Among 17 crystals of space group R3m, a crystal with a minimum direct gap of 1.25 eV ± 0.08 eV is sought. Candidates are calculated one after another using VASP at the PBEsol level.

The volume per atom of each candidate is known from earlier calculations and is listed below.

```
candidate   volume per atom (Å³)
MgZn3S4                     20.0
BaAlInO4                    14.1
Li2Mg2PN                    13.8
GaInAsP                     24.1
Mg4Se3O                     22.3
ZnHgS2                      22.2
Zn2HgS3                     21.2
Ti2Pt2SiGe                  16.9
ZnHgSeS                     23.9
Sn4SeS7                     23.5
Zr2Si3C5                    12.6
Zn5Te2Se2S                  23.9
InCdPS                      25.1
GaAsO3                      12.4
MgSiN2                      10.9
KNbS3                       22.9
MgCd3S4                     24.2
```

Earlier results for crystals of space group R3m show that those with a larger volume per atom mostly have a smaller minimum direct gap. This is used to guide the choice of candidates.

Starting with GaAsO3, a value of 3.34 eV was obtained.

As the last result is too high, InCdPS, with a larger volume per atom (25.1 Å³), was calculated next and gave 0.66 eV.

A straight line through the last two results put the target at a volume per atom of about 22.3 Å³. Of the remaining candidates, Mg4Se3O came nearest (22.3 Å³) and gave 1.27 eV.

This crystal reproduces 1.25 eV within the tolerance and is therefore the one that was looked for.